For Zr2Hf2CuAu (C2/m), the thickness of a film with (100) faces giving a mean nearest-neighbour distance of 2.830 Å within 0.002 Å is located with PBEsol calculations in GPAW. Calculations can be carried out only at 5.6, 11.2, 16.9 and 22.5 Å.

At 22.5 Å, a value of 2.834 Å is obtained.

With the end of the range already tried and found too high, the remaining settings all lay on one side. Of these, 11.2 Å was chosen next. It gave 2.803 Å.

Between 11.2 Å and 22.5 Å the target is crossed. At 16.9 Å, which lies in between, 2.829 Å is obtained.

This result lies within the tolerance of the target value, so no further runs were made.